The aim is to find, among 11 crystals of space group C2/m, one with a density of states near the Fermi level of 0.39 states/eV per atom to within 0.01 states/eV per atom. Each candidate was calculated in turn with SCAN in VASP. All structures were relaxed with PBE before these calculations.

The mean atomic mass is already known for each candidate:

```
candidate  mean atomic mass (u)
Ge3Sn4                       99
Si3Sn                        51
AlBP2                        25
Nb2Mo4N3                     68
In2Sn5                      118
Si4Ge3                       47
FeCo2S4                      43
ScBP2                        29
FeCo2Te4                     98
Sc5PN4                       31
TaAl6W                       66
```

The choice is guided by earlier results for crystals of space group C2/m: in these, a higher mean atomic mass usually comes with a higher density of states near the Fermi level.

The first candidate is Nb2Mo4N3, with a density of states near the Fermi level of 0.57 states/eV per atom. The result is above the target, so we moved to ScBP2, whose mean atomic mass is lower at 29 u. It gives 0.26 states/eV per atom. Since the value falls short, we chose TaAl6W, with a higher mean atomic mass of 66 u, and obtained 0.38 states/eV per atom. So this is the one, and the search is complete after three runs.